Which of these 14 aluminium vacancies reaches a defect formation energy of 3.6 eV within 0.4 eV? Running them in turn with PET-OMat-S in UPET 0.3.1.

Below is the outward shift of the neighbours for every candidate, taken from earlier calculations.

| candidate | crystal structure | defect | mean outward shift of neighbours (Å) |
|---|---|---|---|
| Ti2AlNi2Sb | R3m | Al vacancy, cell of 23 atoms | 0.1 |
| MgAl3B8 | Pmmm | Al vacancy (site 2 of 2), cell of 47 atoms | 0.0 |
| AlIn2PN2 | Cm | Al vacancy (next to 1 N), cell of 35 atoms | 0.1 |
| Al10WMo | P312 | Al vacancy (site 5 of 5), cell of 35 atoms | 0.0 |
| TaNb2Al12Mo | Pmmm | Al vacancy (site 3 of 6), cell of 31 atoms | 0.0 |
| Al4In2PN5 | P3m1 | Al vacancy (site 4 of 4), cell of 35 atoms | 0.1 |
| ThAl3 | P6_3/mmc | Al vacancy, cell of 23 atoms | 0.0 |
| Al4CoIr2 | R-3m | Al vacancy (11-fold site), cell of 27 atoms | 0.0 |
| BaAlBO3F2 | P-62c | Al vacancy, cell of 47 atoms | 0.3 |
| Al4Ga3InN8 | Pm | Al vacancy (site 1 of 4), cell of 31 atoms | 0.2 |
| ScAl3Ga2N6 | Cm | Al vacancy (site 1 of 3), cell of 35 atoms | 0.2 |
| Al3As2P | P3m1 | Al vacancy (next to 3 As and 1 P), cell of 23 atoms | 0.0 |
| AlSi2O6 | C222 | Al vacancy, cell of 35 atoms | 0.0 |
| Al6CoRu3 | P3m1 | Al vacancy (site 2 of 6), cell of 29 atoms | -0.1 |

Among aluminium vacancies, earlier results link a larger outward shift of the neighbours to a higher defect formation energy in most cases. The choice follows this.

Began with the Al vacancy in ScAl3Ga2N6, which gives 9.1 eV.

Over target, so smaller outward shift of the neighbours next. Candidate the Al vacancy in Ti2AlNi2Sb, outward shift of the neighbours 0.1 Å. Result: 3.8 eV.

The Al vacancy in Ti2AlNi2Sb: 3.8 eV. On target. Finished.